The question addressed here is what strain along [110] under uniaxial stress gives Si (diamond) a transverse strain of -0.16 %, within 0.03 %. It is answered by a sequence of vdW-DF-cx calculations in SIESTA 5.4.2. Calculations are available only at the following settings: -1.5, -0.75, +0.75 and +1.5 %.

The first run, at -0.75 %, gives 0.16 %.

So far the result is too high. It is known that a crystal that is stretched in one direction usually shrinks across it. The search therefore moves to +0.75 %, which yields -0.17 %.

This value meets the target of -0.16 % within the tolerance, which concludes the search.